# CsTlP2S6 (Imm2): adjusting the biaxial strain in the (100) plane to reach a set volume per atom

Problem: at which biaxial strain in the (100) plane does the volume per atom of CsTlP2S6 (Imm2) reach 26.074 Å³, within 0.100 Å³? We answer this with PBEsol calculations in VASP 6.6.1. Calculations are available only at the following settings: -2.4, -1.2, 0, +1.2 and +2.4 %.

A first calculation at +2.4 % returns 27.978 Å³. The value so far is too high. Because stretching a crystal usually gives it more volume, the next setting should lie on the side this indicates, so we try 0 %. It gives 26.826 Å³.

Next, a straight line through the two latest points suggests about −1.6 %. The nearest available choice, −1.2 %, yields 26.275 Å³. Continuing in the same direction to −2.4 % gives 25.752 Å³. Since −2.4 % and −1.2 % are neighbours and their results straddle 26.074 Å³ without either falling within the tolerance, no available setting fits. The best we can do is −1.2 %, at 26.275 Å³. Drawing a straight line between the two results, the target is reached at about −1.7 %.